Searching crystals that contain oxygen for a wanted minimum direct gap

The question was which of these 11 crystals that contain oxygen has a minimum direct gap of 4.39 eV, give or take 0.10 eV. I ran the candidates one by one with r2SCAN in GPAW. These are the formation energies from earlier calculations, one per candidate.

| candidate | structure | formation energy (eV/atom) |
|---|---|---|
| Rb2NbVO6 | Fm-3m | −2.41 |
| BaSrHfSnO6 | P4/mmm | −3.04 |
| CdMoSnO6 | P312 | −1.75 |
| HfSn3O8 | Pmmm | −2.35 |
| LaLuO3 | P2_1/m | −3.70 |
| CdSeO4 | Pmn2_1 | −0.96 |
| KZr2AlO6 | Amm2 | −3.05 |
| AlInCd2O5 | P6_3/mmc | −1.62 |
| BaCaHf2O6 | Amm2 | −3.57 |
| BaZrAl2O6 | P4/mmm | −3.12 |
| Hf2N2O | C2/c | −2.40 |

The choice follows a trend seen for crystals that contain oxygen: where the formation energy is higher, the minimum direct gap is mostly smaller.

I started with KZr2AlO6, which gave 3.95 eV.

That falls short. A crystal with a lower formation energy should help, so I ran BaCaHf2O6, whose formation energy is −3.57 eV/atom. It gave 4.48 eV.

That matches 4.39 eV within the tolerance. This is the one. It took two runs.